## Searching among crystals that contain chlorine for a crystal with a set band gap

Using PBE0 in VASP, I calculate the band gap of 10 crystals that contain chlorine one at a time until one reaches 7.3 eV within 0.1 eV. Before these calculations, I relaxed the crystal structures with PBEsol.

The mean atomic mass of all candidates is known beforehand. It is given in the following table.

| candidate | mean atomic mass (u) |
|---|---|
| Li5BrCl4 (R-3m) | 25.6 |
| MgTlCl3 (P6_3/mmc) | 67.0 |
| K4IBr2Cl (I4/mmm) | 59.8 |
| Cs8BrN2Cl (F-43m) | 100.6 |
| Cs2PtCl6 (Fm-3m) | 74.8 |
| Li2CoCl4 (Cmmm) | 30.7 |
| CsRbScTlCl6 (F-43m) | 68.0 |
| Cs4TiSnCl12 (P4/mmm) | 62.4 |
| Cs2ScAgCl6 (Fm-3m) | 63.1 |
| Li2BrCl (P4/mmm) | 32.3 |

Earlier results for crystals that contain chlorine show that those with a higher mean atomic mass mostly have a smaller value of band gap. I use this to choose the next candidate. The first candidate is Cs4TiSnCl12, with a band gap of 4.4 eV. That is too low, so I take a crystal with a lower mean atomic mass next: Li2CoCl4, whose mean atomic mass is 30.7 u. It gives 4.1 eV. With Li2CoCl4 the result went the wrong way, which shows that the mean atomic mass is not the only factor. I carry on. To bring the value up, Li5BrCl4 is next, as its mean atomic mass is lower (25.6 u). The result is 7.2 eV. This crystal meets the target, and I end the search.